Among 12 crystals that contain aluminium, which one comes to a formation energy of -1.6461 eV/atom, within 0.0500 eV/atom? To find out, PBE calculations are run in VASP 6.6.1, one crystal at a time.

The table below collects the volume per atom for every candidate, as found in earlier calculations.

```
candidate   structure  volume per atom (Å³)
Al3GaAs2N2       Fmm2                  16.3
ScAlN2            R3m                  12.6
AlRh             C2/m                  14.0
La2AlCo2       P4/mbm                  20.9
AlCuO2            R3m                  11.5
Al5SbAs2P2        R3m                  23.6
LuMn6Al6         Immm                  14.3
TiTaAl2          Pmmm                  16.5
Ta2AlCu          Pmmm                  16.0
Hf4Al2CN        P-3m1                  16.2
CaLiAlHg        F-43m                  20.6
Mn3AlPt12       P-6m2                  15.1
```

To choose among the candidates, we use what earlier results show for crystals that contain aluminium: a larger volume per atom mostly comes with a higher formation energy.

1. We start with Hf4Al2CN. Its formation energy comes out as -0.9122 eV/atom.
2. That is above the target, so the next candidate has a smaller volume per atom: AlCuO2, at 11.5 Å³. It gives -1.6494 eV/atom.

Since this lies within the tolerance, the search ends with this crystal.